**Crystals of four elements screened by formation energy**

The aim is to find, among 11 crystals of four elements, one with a formation energy of -0.3402 eV/atom, within 0.0700 eV/atom. Candidates are calculated one after another with PBEsol in VASP 6.6.1.

The mean nearest-neighbour distance of each candidate is known from earlier calculations:

```
candidate   structure  mean nearest-neighbour distance (Å)
MnCoNiPt         Pmmm                               2.5426
Al2InAsP4        P3m1                               2.3874
GaIn3Sb3P          Cm                               2.6350
Y2Ni2SiTe         R3m                               2.5836
NaGaGe2O6        C2/c                               1.8312
Zn4SiGeO8        P3m1                               1.8165
Zn4CdCoAu2       R-3m                               2.5671
AlFe4GeO8       F-43m                               1.8616
GaIn4B3Sb8       P3m1                               2.4731
Ca2ZrHfO6       Fm-3m                               2.2044
ScAlCdCu        F-43m                               2.7973
```

Earlier results for crystals of four elements show that those with a larger mean nearest-neighbour distance mostly have a higher formation energy. This guides the choice of the next candidate.

The first calculation, for GaIn4B3Sb8, gives 0.3232 eV/atom.

The value lies above the target, so the next candidate needs a smaller mean nearest-neighbour distance. Ca2ZrHfO6, with 2.2044 Å, gives -3.2894 eV/atom.

A straight line through the last two results puts the target at a mean nearest-neighbour distance of about 2.4238 Å. Of the remaining candidates, Al2InAsP4 comes nearest, with 2.3874 Å, and gives -0.2005 eV/atom.

No match was found. Judging by the results so far and the rule behind the search, the mean nearest-neighbour distance of the wanted crystal should lie between 2.2044 Å and 2.3874 Å. No candidate left to try has a mean nearest-neighbour distance in that interval. The closest was Al2InAsP4, at -0.2005 eV/atom.